Using PBEsol in GPAW, we calculate the formation energy of 10 crystals that contain strontium one by one until a value of -0.5311 eV/atom, within 0.1000 eV/atom, is found.

Values of the volume per atom are already available for all candidates from earlier calculations and are summarized in the following table.

| candidate | structure | volume per atom (Å³) |
|---|---|---|
| SrLa2SnO6 | P2_1/c | 15.47 |
| Sr2CuSeO6 | I4/m | 11.69 |
| SrAg5 | P6/mmm | 20.85 |
| Sr2Hf2SiCl5 | Immm | 23.51 |
| BaSrAs2O6 | Cm | 14.42 |
| Sr6SeCN2 | P4/mmm | 24.81 |
| BaSrPb2HF7 | Amm2 | 17.26 |
| Ba2SrWO6 | R-3 | 15.65 |
| K2SrC2O6 | R-3m | 14.77 |
| BaSr2Ti3O9 | Cmmm | 12.11 |

Earlier results for crystals that contain strontium show that those with a larger volume per atom mostly have a higher formation energy. This tendency guides the choice among the candidates.

We start with Ba2SrWO6, which gives -2.7976 eV/atom.

The value falls short of the target, so we turn to a larger volume per atom and calculate Sr6SeCN2 (24.81 Å³), which yields -0.3847 eV/atom.

A straight line through the last two results puts the target at a volume per atom of about 24.25 Å³. Of the crystals left, Sr2Hf2SiCl5 comes nearest, with 23.51 Å³, and gives -1.5984 eV/atom.

For the wanted crystal, the guiding rule and the computed results point to a volume per atom in the range from 23.51 Å³ to 24.81 Å³. None of the candidates not yet tried lies within that range, and so the search stops after the three runs. The nearest value we obtained was -0.3847 eV/atom, for Sr6SeCN2.